A target maximum zone-centre phonon frequency without LO shift among crystals that contain gallium

This search goes through 13 crystals that contain gallium for a maximum zone-centre phonon frequency without LO shift of 1075.99 cm⁻¹, within 20.00 cm⁻¹. SevenNet-l3i5 calculations in SevenNet treat one candidate at a time.

For every candidate the mean atomic mass is known in advance:

\begin{tabular}{lr}
\hline
candidate & mean atomic mass (u) \\
\hline
GaAlP2 (P-4m2) & 39.7 \\
Ga2InSbN4 (P-42m) & 54.0 \\
Ga3SbAs2 (P3m1) & 80.1 \\
Ga2CdO4 (Cc) & 45.1 \\
GaBiTeO6 (P312) & 55.8 \\
AlGaInN3 (I4mm) & 42.3 \\
AlGa5AsN5 (Cm) & 43.4 \\
Sc5Ga2N7 (C2/m) & 33.0 \\
Ga4CO4 (Cmc2\_1) & 39.4 \\
Y4AlGaN6 (Cm) & 44.7 \\
Sc2GaInSe6 (P-3m1) & 74.8 \\
GaNO4 (P3\_221) & 24.6 \\
GaAlN2 (P-4m2) & 31.2 \\
\hline
\end{tabular}

Earlier results for crystals that contain gallium suggest that a higher mean atomic mass usually comes with a lower maximum zone-centre phonon frequency without LO shift. The search uses this.

The first candidate is GaBiTeO6, with a maximum zone-centre phonon frequency without LO shift of 667.22 cm⁻¹.

The last result is too low. A lower mean atomic mass points to GaNO4 (24.6 u), which gives 1075.07 cm⁻¹.

The result lies within the tolerance, so this is the crystal being sought.